The task is to find which of 14 crystals with the wurtzite structure has a minimum direct gap of 2.5 eV, within 0.1 eV. The minimum direct gap is calculated for one candidate at a time with r2SCAN in GPAW. For each candidate, the volume per atom is already available from earlier calculations. The values are as follows.

```
candidate,volume per atom (Å³)
BeO,6.990
ZnTe,28.358
AgBr,30.627
SnC,15.960
GeC,11.945
SiC,10.385
AlAs,22.952
GeS,25.136
InAs,28.424
BAs,13.683
CdTe,35.053
ZnS,19.457
BP,11.683
CuBr,22.903
```

Among crystals with the wurtzite structure, a larger volume per atom has mostly gone with a smaller minimum direct gap in earlier results, and the search uses this to choose the next candidate.

Our first calculation, for ZnTe, gives a minimum direct gap of 1.9 eV. Too low, so we choose a smaller volume per atom. The next candidate is GeS (25.136 Å³), which gives 1.7 eV. The result for GeS moved away from the target, against the rule of thumb, so the volume per atom is not all that counts. The search goes on. Since the value is too low, we pick CuBr, whose volume per atom is smaller at 22.903 Å³. The calculation gives 0.9 eV. Here the rule of thumb fails: the result for CuBr lies further from the target. The volume per atom is only part of the picture, and the search continues. Since the value is too low, we pick SnC, whose volume per atom is smaller at 15.960 Å³. The calculation gives 1.2 eV. The result is below the target. We move to a crystal with a smaller volume per atom, SiC at 10.385 Å³, and obtain 4.5 eV. From a straight line through the last two points, the target should lie near a volume per atom of 13.764 Å³. Among the remaining candidates, BAs (13.683 Å³) is closest, and it yields 2.5 eV. That settles it after six runs: this crystal is the one we were looking for.